Determination of the strain along [0001] under uniaxial stress at which ScInN2 (R-3m) attains a prescribed minimum optical phonon frequency

This problem asks for the strain along [0001] under uniaxial stress that brings the minimum optical phonon frequency of ScInN2 (R-3m) to 139.89 cm⁻¹, within 0.50 cm⁻¹. Each run is a PBEsol calculation in VASP 6.6.1. Calculations can be carried out only at the following settings: -2.25, -1.5, -0.75 and 0 %.

The search begins at 0 %, where the result is 133.18 cm⁻¹. The first run, at the extreme setting, gave a value that was too low, which leaves only one direction open. The run at -1.5 % comes next and yields 139.83 cm⁻¹. The target is thus met within the tolerance, and the search concludes after two runs.